This search goes through 10 crystals of four elements for an effective electron mass of 2.2 mₑ, within 0.1 mₑ. r2SCAN calculations in GPAW 26.7.0 treat one candidate at a time.

Below is the band gap for each candidate, as found in earlier calculations.

| candidate | band gap (eV) |
|---|---|
| LaScAl2O6 (P-3m1) | 4.00 |
| NbAg3Te3Se (R3m) | 1.16 |
| CsRbPt3S4 (Cmmm) | 1.74 |
| Mg2HfGeO6 (R3) | 5.08 |
| Y2ScInN4 (P4mm) | 0.85 |
| AlGa2Ag3S6 (P31c) | 1.49 |
| ZrAlAgTe4 (I-4) | 1.18 |
| Zn2Cd4Te5Se (Pmm2) | 1.14 |
| Lu3Al4InO12 (R3) | 3.91 |
| ScAlSi2O7 (C2) | 5.15 |

The choice is guided by earlier results for crystals of four elements: where the band gap is larger, the effective electron mass is mostly larger as well.

1. Starting with CsRbPt3S4 gives 1.0 mₑ.
2. The last result is too low. A larger band gap points to LaScAl2O6 (4.00 eV), which gives 2.2 mₑ.

This crystal meets the target of 2.2 mₑ, and the search ends after two runs.